### Search among crystals of four elements for a given formation energy

Target for this search: a formation energy of -2.4684 eV/atom, within 0.0900 eV/atom, among 14 crystals of four elements. The candidates are calculated one by one with PBEsol in GPAW. From previous calculations, the following values of the mean nearest-neighbour distance are known for the candidates.

| candidate | structure | mean nearest-neighbour distance (Å) |
|---|---|---|
| TiWCN | R3m | 2.117 |
| Hf3Co3SiGe2 | P-6 | 2.495 |
| TiSi2SnO8 | P-4m2 | 1.664 |
| RbMn2AsSe | I-4m2 | 2.580 |
| LaAl2BiO6 | I-42m | 2.020 |
| Cd2HgTe2S | P3m1 | 2.673 |
| Zr2Nb2CN | P4mm | 2.195 |
| Pb4Te2SeS | C2/m | 3.044 |
| Ba2SrIrO6 | Fm-3m | 2.181 |
| Al2GaAu3Se6 | Cm | 2.444 |
| GeSnSeS | Pmc2_1 | 2.512 |
| K2AuBiI6 | Fm-3m | 3.167 |
| Ge3SnTeSe3 | P4/mmm | 2.874 |
| In2SiGeO7 | Cm | 1.773 |

In earlier work on crystals of four elements, crystals with a larger mean nearest-neighbour distance have mostly shown a higher formation energy. The next candidate is chosen with this in mind.

1. Starting with In2SiGeO7, the result was -1.9699 eV/atom.
2. Too high. Following the rule of thumb, TiSi2SnO8 was chosen next for its smaller mean nearest-neighbour distance of 1.664 Å, and it gave -2.4255 eV/atom.

The result matches the target of -2.4684 eV/atom, so this is the crystal that was looked for. The search took two runs.